The question was at which strain along [001] under uniaxial stress the mean nearest-neighbour distance of AlIn2SbAs2 (Imm2) would reach 2.5700 Å, within 0.0004 Å. Calculations with LDA in GPAW 26.7.0 were used to answer it. Calculations could be performed at -1.2, 0, +1.2 and +2.4 %, and at these settings alone.

The first run, at -1.2 %, gave 2.5678 Å. So far the result had been too low. It is known that stretching a crystal usually moves its atoms apart. The search therefore moved to 0 %, and this gave 2.5702 Å. Since the value was within the tolerance, the search concluded, having required two runs in all.